### Screening crystals that contain titanium for a target density of states near the Fermi level

Using PBE in VASP 6.6.1, we calculate the density of states near the Fermi level of one candidate after another from 16 crystals that contain titanium until one comes within 0.02 states/eV per atom of 0.58 states/eV per atom.

For each candidate, the volume per atom is already known from previous calculations. These values are collected below.

| candidate | volume per atom (Å³) |
|---|---|
| TiNiGe2 (Pmn2_1) | 15.08 |
| TiTaCo2 (P4/mmm) | 13.51 |
| Hf2TiN3 (I4/mmm) | 11.12 |
| Ti3Ir3Si2Ge (P-6) | 14.91 |
| Mg2TiB6 (Cmmm) | 9.17 |
| TiInO3 (cubic perovskite) | 12.04 |
| Ti4B3C (Pm) | 10.27 |
| TiNi (P4/mmm) | 13.60 |
| TiTaC2 (P4/mmm) | 10.75 |
| TiMoN2 (R3m) | 12.24 |
| TiTaCu2 (Pmm2) | 15.02 |
| TiTaMoP3 (P3m1) | 15.27 |
| HfTi2Cr2N5 (R3m) | 9.71 |
| TiCr2Si6 (C222) | 12.66 |
| LaTiSO6 (P312) | 12.47 |
| HfTiGe2 (Pmma) | 17.65 |

Earlier results for crystals that contain titanium show that those with a larger volume per atom mostly have a higher density of states near the Fermi level. This guides the choice of the next candidate.

We start with LaTiSO6. Its density of states near the Fermi level is 0.44 states/eV per atom. The result is below the target. We therefore move to a larger volume per atom and take TiNi (13.60 Å³), which gives 1.40 states/eV per atom. From the last two results, a straight line suggests a volume per atom of about 12.63 Å³. The remaining candidate closest to this is TiCr2Si6 (12.66 Å³), giving 0.58 states/eV per atom. This crystal meets the requirement, and the search is complete.